We want to know at which strain along [1-100] under uniaxial stress the band gap of GaInS2 (P-6m2) comes to 1.047 eV, allowing 0.010 eV either way. vdW-DF-cx calculations in SIESTA will tell us. The structures used here come from an earlier relaxation with PBE+D3(BJ). The settings you can choose from are -2.25, -1.5, -0.75 and 0 %, and nothing in between can be run.

Starting at 0 %, we obtain 1.018 eV.

With -0.75 %, the next run gives 1.070 eV. This is the only direction left, because the first run used the last setting at one end of the range and its value was too low.

The target of 1.047 eV sits between the results for -0.75 % and 0 %, but no setting lies between these two, and neither result is within the tolerance. The closest is -0.75 %, with 1.070 eV. A straight line through both results hits the target at about -0.42 %.